At which biaxial strain in the (11-20) plane does the strain normal to the plane of ZnHgSeS (P3m1) come to 0.86 %, within 0.10 %? This is determined by calculations with PET-MAD-S 1.6 in UPET. Calculations are restricted to the settings -1, -0.5, +0.5 and +1 %.

Starting at +1 %, the result is -1.03 %. Status: the value is too low. It is known that a crystal that is stretched in a plane usually gets thinner across it. Setting -0.5 % lies on the side this indicates, and its result is 0.60 %. The change was in the right direction but too small, so -1 % is run next and gives 1.18 %. Outcome: no setting found. The results for the neighbouring settings -1 % and -0.5 % enclose the target, 0.86 %, but each lies outside the tolerance. Of the two, -0.5 % comes closest with 0.60 %, and interpolating linearly gives the target at roughly -0.72 %.